The biaxial strain in the (001) plane at which the minimum direct gap of MgAlInO4 (Imma) equals 2.65 eV within 0.01 eV is sought. Calculations are carried out with PBEsol in VASP. Calculations can be performed only at -2.25, -1.5, -0.75 and 0 %.

At -0.75 %, a value of 2.70 eV is obtained in the first run. Because a single run gives no indication of how the setting should be changed to lower the value, a second run is performed at 0 %. The result is 2.63 eV. The search ends without a match. Between -0.75 % and 0 %, which are neighbours among the available settings, the target of 2.65 eV is crossed, yet both results fall outside the tolerance. 0 % comes closest, giving 2.63 eV. Linear interpolation places the target at about -0.21 %.